The volume per atom of PbO2 (Pa-3) as we varied the biaxial strain in the (001) plane

The question was at which biaxial strain in the (001) plane the volume per atom of PbO2 (Pa-3) would reach 13.512 Å³, within 0.010 Å³, and we answered it with MACE-MPA-0 calculations in MACE. Only the settings -1, -0.5, 0, +0.5 and +1 % are admissible for the calculations.

At −1 %, the starting point, the calculation gave 13.444 Å³. Since stretching a crystal usually gives it more volume, and our value was too low, we went to 0 % next. It came out at 13.583 Å³. A straight line through the last two runs reached the target at about −0.51 %. The nearest setting available was −0.5 %, and it gave 13.514 Å³. This result was close enough to the target of 13.512 Å³, and the search ended after three runs.

The table below lists every run described above, in the order they were made.

```
strain (%)  volume per atom (Å³)
−1                        13.444
0                         13.583
−0.5                      13.514
```